# Strain along [010] under uniaxial stress needed for a chosen volume per atom in Sr2LaTaAs4 (C2/m)

We look for the strain along [010] under uniaxial stress at which Sr2LaTaAs4 (C2/m) has a volume per atom of 26.62 Å³. A deviation of up to 0.01 Å³ is accepted. Each run is a PBE calculation with VASP 6.6.1. Runs are only possible at -0.5, 0, +0.5 and +1 %.

The search begins at +1 %, with a result of 26.79 Å³. So far the result is too high. From physics, stretching a crystal usually gives it more volume. The next setting is chosen on the side this points to. 0 % gives 26.68 Å³.

A straight line through the last two points hits the target near -0.55 %. Running at -0.5 %, the closest setting, gives 26.62 Å³. The result falls within the tolerance. The search is done, with three runs in total.